The aim is to identify which of 12 sheets that contain bismuth has an energy above the bulk of 0.765 J/m² within 0.005 J/m². Candidates are calculated one after another with PET-OMAD-S+D3(BJ) in UPET.

The mean nearest-neighbour distance of each candidate, known from earlier calculations, is listed below.

```
candidate,form,mean nearest-neighbour distance (Å)
BiSb3Te4Se2,single layer,2.9467
BiSb3Te2Se4,single layer,2.8180
Bi2Sb2Te3S3,single layer,2.7921
Bi2Sb4Te9,single layer,2.9925
BiSb3Te3Se3,2 layers,2.8491
BiSb5Te6Se3,single layer,2.9477
BiSb5Te9,single layer,2.9886
Bi2Se3,2 layers,2.8642
Bi2TeSeS,3 layers,2.8605
Bi2TeSe2,2 layers,2.9078
BiSb3Te6,single layer,2.9834
BiSbS3,2 layers,2.6849
```

Candidates are selected using a trend found in earlier results for sheets that contain bismuth: those with a larger mean nearest-neighbour distance mostly have a higher energy above the bulk.

A first calculation is made for BiSb3Te3Se3, yielding 0.724 J/m². A larger mean nearest-neighbour distance is sought in the next candidate because the last result lies below the target. This leads to Bi2TeSe2, with 2.9078 Å, which gives 0.678 J/m². The result for Bi2TeSe2 moved away from the target, contrary to the rule of thumb, which shows that the mean nearest-neighbour distance is not the only factor. The search is continued. A larger mean nearest-neighbour distance is sought in the next candidate because the last result lies below the target. This leads to Bi2Sb4Te9, with 2.9925 Å, which gives 0.764 J/m². The search ends here, since this crystal reaches the target of 0.765 J/m² within the tolerance after three runs.